Locating the pressure at which SnC (P6_3mc) attains a given density

The pressure at which the density of SnC (P6_3mc) attains 7.03 g/cm³, within 0.03 g/cm³, was located by means of PBEsol calculations in GPAW. Runs are available at 0, 4, 8, 12 and 16 GPa and at no other settings.

The search started at 0 GPa, where the value obtained was 6.85 g/cm³. The current result was too low, and given that pressure raises the density, the appropriate next setting was 4 GPa. This run returned 7.04 g/cm³. The result is within the tolerance, and no further runs were needed. In total the search took two runs.